## La2AlRuO6 (P4/mmm): pressure required for a given lattice parameter a

Task: find the pressure that brings the lattice parameter a of La2AlRuO6 (P4/mmm) to 3.836 Å (tolerance 0.004 Å). Method: MACE-MPA-0, program: MACE. Admissible settings: 0, 4, 8 and 16 GPa. No intermediate values can be computed.

Starting at 0 GPa gives 3.880 Å. The last result is too high, and pressure usually shortens the lattice parameters. Accordingly, 8 GPa is tried next. It yields 3.836 Å. The deviation from the target 3.836 Å is within the tolerance. The search ends here.